Out of 8 sheets that contain gallium, one with an interlayer binding energy of 0.3064 J/m² is wanted, within 0.0010 J/m². The interlayer binding energy of each candidate is calculated separately, with PET-MAD-S 1.6+D3(BJ) in UPET.

Earlier calculations give the layer spacing of each candidate, as listed below.

| candidate | form | layer spacing (Å) |
|---|---|---|
| GaInSeS | turned 180°, S over Ga | 8.0906 |
| GaInTe2 | turned 180°, Te over a hollow | 8.5207 |
| Ga2TeSe | parallel, Se over a hollow | 8.2447 |
| GaSe | turned 180°, Se over a hollow | 7.9786 |
| GaInS2 | turned 180°, S over Ga | 7.9724 |
| GaS | parallel, S over Ga | 7.7267 |
| GaSbSe2S | turned 180°, Se over S | 9.9350 |
| GaInSe2 | turned 180°, Se over a hollow | 8.1285 |

The selection is guided by a trend seen in earlier results for sheets that contain gallium: a larger layer spacing mostly comes with a lower interlayer binding energy.

A first calculation for GaInSeS gives an interlayer binding energy of 0.2995 J/m².

The result is below the target. We therefore move to a crystal with a smaller layer spacing, namely GaInS2 (7.9724 Å), which gives 0.3062 J/m².

With this result, the search for a crystal near 0.3064 J/m² is complete.